A work function of 4.907 eV, within 0.030 eV, is sought among 13 films that contain silicon. Candidates are calculated one after another with PBE in VASP. The table lists the candidates with their mean nearest-neighbour distance. The values come from earlier calculations.

```json
[
  {"candidate": "HfVSi4(010)", "crystal structure": "Amm2", "film": "7.1 Å", "mean nearest-neighbour distance (Å)": 2.481},
  {"candidate": "TiNiSi2(100)", "crystal structure": "–", "film": "8 Å, Ti at the surface", "mean nearest-neighbour distance (Å)": 2.403},
  {"candidate": "WMoSi4(110)", "crystal structure": "Cmme", "film": "7.9 Å", "mean nearest-neighbour distance (Å)": 2.475},
  {"candidate": "PtSi(010)", "crystal structure": "Pnma", "film": "3.6 Å", "mean nearest-neighbour distance (Å)": 2.452},
  {"candidate": "OsSi(001)", "crystal structure": "P2_13", "film": "9.6 Å", "mean nearest-neighbour distance (Å)": 2.381},
  {"candidate": "Ta3Si4Ge2(001)", "crystal structure": "C2", "film": "6.7 Å", "mean nearest-neighbour distance (Å)": 2.606},
  {"candidate": "TiTaSi4(010)", "crystal structure": "Amm2", "film": "3.6 Å", "mean nearest-neighbour distance (Å)": 2.474},
  {"candidate": "Si5SnC2(010)", "crystal structure": "Cm", "film": "5.4 Å", "mean nearest-neighbour distance (Å)": 2.019},
  {"candidate": "Mn3Si(110)", "crystal structure": "Fm-3m", "film": "8.0 Å", "mean nearest-neighbour distance (Å)": 2.424},
  {"candidate": "PdPtSi2(010)", "crystal structure": "P2_1/m", "film": "7.2 Å", "mean nearest-neighbour distance (Å)": 2.399},
  {"candidate": "IrSi(001)", "crystal structure": "Pnma", "film": "6.3 Å", "mean nearest-neighbour distance (Å)": 2.384},
  {"candidate": "Ti2NiPtSi2(010)", "crystal structure": "Pmc2_1", "film": "21.7 Å", "mean nearest-neighbour distance (Å)": 2.433},
  {"candidate": "Zr3Hf2Si10(001)", "crystal structure": "–", "film": "9 Å, Hf at the surface", "mean nearest-neighbour distance (Å)": 2.540}
]
```

For films that contain silicon, earlier results link a larger mean nearest-neighbour distance with a smaller work function in most cases. The choice of the next candidate followed this rule. The first candidate is TiTaSi4(010). Its work function is 4.667 eV. This is too low. A crystal with a smaller mean nearest-neighbour distance is next. This is OsSi(001), with a mean nearest-neighbour distance of 2.381 Å. It gives 4.886 eV. This crystal is therefore the one sought.